The question is which of 10 single layers that contain sulfur has a minimum direct gap of 1.09 eV, within 0.03 eV. The minimum direct gap is calculated with rVV10 in the unnamed code, one candidate at a time.

Values of the mean nearest-neighbour distance, known from earlier calculations, are given for each candidate in the table below.

\begin{tabular}{lr}
\hline
candidate & mean nearest-neighbour distance (Å) \\
\hline
InS & 2.5659 \\
PdS2 & 2.2035 \\
Bi4Sb2Te8S & 3.0732 \\
SnS & 2.6170 \\
CdSnSeS & 2.6361 \\
GeSnSeS & 2.5751 \\
WMoTe2S2 & 2.5434 \\
AgBP2S6 & 2.0593 \\
ScGe2SbS5 & 2.6738 \\
In2SiS3 & 2.3970 \\
\hline
\end{tabular}

The choice is guided by earlier results for single layers that contain sulfur: in these, a larger mean nearest-neighbour distance mostly comes with a smaller minimum direct gap. The search opens with PdS2, at 1.60 eV. With the result above the target, the search moves to a larger mean nearest-neighbour distance and takes WMoTe2S2 (2.5434 Å), which gives 1.09 eV. This is the crystal sought, and the search ends.